What biaxial strain in the (001) plane gives Ge4SN4O (Cm) the density we are after

The question was at which biaxial strain in the (001) plane the density of Ge4SN4O (Cm) reaches 4.73 g/cm³, to within 0.02 g/cm³. I've tried to answer it with LDA calculations in VASP 6.6.1. I should mention that I'm limited to -3, -2, -1 and 0 %, and runs at any other setting aren't possible.

At -3 %, the starting point, the result was 4.86 g/cm³. So far the value had come out too high. As stretching a crystal usually lowers its density, the sensible next step was -1 %, and that run gave 4.68 g/cm³. Drawing a straight line through the last two results gives about -1.6 % for the target. The closest setting I could use was -2 %, and there the result was 4.77 g/cm³. So the search ends without a match. The target, 4.73 g/cm³, falls between the results for the neighbouring settings -2 % and -1 %, and neither is within the tolerance. The closest result is 4.77 g/cm³, for -2 %. On a straight line between the two, the target would be met at about -1.6 %.